### Isotropic strain as a handle on the volume per atom of GaAs (rock salt)

For GaAs (rock salt), we want the isotropic strain that gives a volume per atom of 16.6 Å³ within 0.2 Å³. Calculations with PBE+D3(BJ) in the unnamed code settle this. Runs are possible only at the following settings: -3.91, 0, +0.54, +1.28, +1.37, +3.02 and +3.48 %.

The first run, at 0 %, gives 18.8 Å³. So far the result is too high, and a stretched lattice has more volume per atom. That points to −3.91 % as the next setting. It gives 16.7 Å³. The result lies within the tolerance, and the search is done after two runs.